Here 11 crystals that contain tantalum are searched for a formation energy of −0.94 eV/atom, within 0.09 eV/atom, with one candidate at a time calculated by SCAN+rVV10 in VASP 6.6.1.

The volume per atom of each candidate is known from earlier calculations and is listed below.

<table>
<tr><th>candidate</th><th>structure</th><th>volume per atom (Å³)</th></tr>
<tr><td>ScTaSn2O6</td><td>Fm-3m</td><td>13.2</td></tr>
<tr><td>Ta3Ru</td><td>Fm-3m</td><td>16.2</td></tr>
<tr><td>LiTaSe3</td><td>R3c</td><td>21.8</td></tr>
<tr><td>TaW5Mo2</td><td>I4/mmm</td><td>15.8</td></tr>
<tr><td>TiTa2N</td><td>P4/nmm</td><td>13.8</td></tr>
<tr><td>Ti2TaSi6</td><td>C222</td><td>14.0</td></tr>
<tr><td>LaTaSn2O6</td><td>Fm-3m</td><td>15.7</td></tr>
<tr><td>Ta5NbC3</td><td>P31m</td><td>13.6</td></tr>
<tr><td>Ti3TaSi8</td><td>C222</td><td>14.0</td></tr>
<tr><td>Ta3Nb</td><td>Fm-3m</td><td>17.5</td></tr>
<tr><td>TiTa3Si8</td><td>C222</td><td>14.2</td></tr>
</table>

Among crystals that contain tantalum, a larger volume per atom has mostly gone with a higher formation energy in earlier results, and this guides the search.

To begin with, Ta3Ru is calculated and yields −0.28 eV/atom.

Next, because the value is too high, comes TiTa3Si8, whose volume per atom of 14.2 Å³ is smaller. Its result is −0.44 eV/atom.

Too high a result calls for a smaller volume per atom, and ScTaSn2O6, with 13.2 Å³, gives −2.47 eV/atom.

The value falls short, so the choice falls on a larger volume per atom: Ti2TaSi6 (14.0 Å³) yields −0.51 eV/atom.

Taking a straight line through the last two results, a volume per atom of about 13.8 Å³ should meet the target. This makes TiTa2N, at 13.8 Å³, the next choice, and it gives −0.92 eV/atom.

The crystal thus meets the target within the tolerance, and the search ended.